Among 10 crystals of space group P6_3/mmc, we search for one with a maximum zone-centre phonon frequency without LO shift of 211.99 cm⁻¹ within 10.00 cm⁻¹, calculating each candidate separately with PET-OMat-S in UPET. From earlier calculations we already have the bulk modulus for every candidate:

| candidate | bulk modulus (GPa) |
|---|---|
| CrMoN2 | 344.97 |
| Zr2HfC | 112.14 |
| HfCu3 | 129.32 |
| Nb2AlN | 182.82 |
| InCo2 | 131.87 |
| Nb2Co3Ru | 218.68 |
| WMo2N3 | 348.90 |
| LiScTa | 68.43 |
| MoB2 | 308.35 |
| YMgGe | 62.25 |

Here we rely on earlier results for crystals of space group P6_3/mmc, in which a higher bulk modulus mostly goes together with a higher maximum zone-centre phonon frequency without LO shift.

Starting with InCo2, the calculation gives a maximum zone-centre phonon frequency without LO shift of 255.47 cm⁻¹. To bring the value down, HfCu3 is calculated (bulk modulus 129.32 GPa, lower): 206.98 cm⁻¹. With this crystal the search ends after two runs.